We seek, among 8 crystals of two elements, a crystal with a volume per atom of 8.167 Å³ to within 0.300 Å³. Each candidate is calculated in turn with revTPSS, using VASP.

What is known in advance is the mean atomic mass of each candidate, set out below.

\begin{tabular}{lrr}
\hline
candidate & structure & mean atomic mass (u) \\
\hline
PtS & P4\_2/mmc & 113.6 \\
InN & wurtzite & 64.4 \\
Ni3Si & Cu3Au type & 51.0 \\
Ca2Bi & I4/mmm & 96.4 \\
SiC & rock salt & 20.0 \\
NbCo2 & cubic Laves & 70.3 \\
NbRe2 & I4/mmm & 155.1 \\
NbAl3 & I4/mmm & 43.5 \\
\hline
\end{tabular}

Previous calculations on crystals of two elements indicate that the volume per atom is mostly larger where the mean atomic mass is higher. This relation, limited to crystals of two elements, is used to choose the next candidate.

Taking Ca2Bi as the first candidate, we obtain a volume per atom of 32.976 Å³. The value is above the target, and the next candidate is therefore SiC, whose mean atomic mass of 20.0 u is lower. Its result is 8.183 Å³. This is the crystal that was sought, and the search ends here.